## Tuning the minimum direct gap of Ga2TeSe (P3m1) through the biaxial strain in the (0001) plane

We look for the biaxial strain in the (0001) plane that gives Ga2TeSe (P3m1) a minimum direct gap of 0.77 eV, within 0.04 eV, using HSE06@PBE calculations in GPAW. Before these calculations, the crystal structures were relaxed with r2SCAN+D3(BJ). The available runs cover -1.6, -0.8, 0, +0.8 and +1.6 % and nothing in between.

We start at +1.6 % and obtain 0.62 eV. The search began at one boundary of the settings, where the value proved too low. Moving to the only side left, it tries +0.8 % and finds 0.79 eV. With the target reached within the tolerance, no further runs are needed. In total the search took two runs.